Aim: find which of 15 crystals that contain sodium has a minimum direct gap of 1.4 eV, within 0.1 eV. The minimum direct gap is calculated with PBE in VASP, one candidate at a time. Known values of formation energy from earlier calculations are given in the table for each candidate.

| candidate | formation energy (eV/atom) |
|---|---|
| Na2CO3 (C2/m) | −1.76 |
| NaLiSc2O4 (C2/m) | −2.90 |
| Na3LiFe4Se8 (P1) | −0.57 |
| NaLiAg2Te2 (P-3m1) | −0.54 |
| Na3Ag3Au2Se4 (Cm) | −0.40 |
| NaLiBr2 (P4/mmm) | −1.41 |
| K4NaAgCl6 (Cmmm) | −1.67 |
| NaLiNb2S6 (R3) | −0.90 |
| NaBiTe2 (P3m1) | −0.41 |
| KNaH2S2 (Pccm) | −0.72 |
| BaNaHfBiO6 (F-43m) | −2.22 |
| NaAgO (P-42m) | −0.64 |
| NaCuO (P4/mmm) | −0.91 |
| K3NaH4 (Pmmm) | −0.17 |
| Na3PH6O7 (R3) | −1.58 |

Guide for the search: in earlier results for crystals that contain sodium, the minimum direct gap is mostly smaller where the formation energy is higher.

The first candidate, K4NaAgCl6, gives 3.5 eV.

The last result is too high, so the search moves to a higher formation energy. Na3LiFe4Se8 (−0.57 eV/atom) gives 0.5 eV.

A linear estimate places the target near a formation energy of −0.90 eV/atom. The next candidate is NaLiNb2S6 (−0.90 eV/atom), the closest of those remaining, with a result of 1.1 eV.

A straight line through the last two results puts the target at a formation energy of about −1.06 eV/atom. Of the candidates left, NaCuO comes nearest with −0.91 eV/atom, and it gives 1.4 eV.

This crystal meets the target. The search is complete.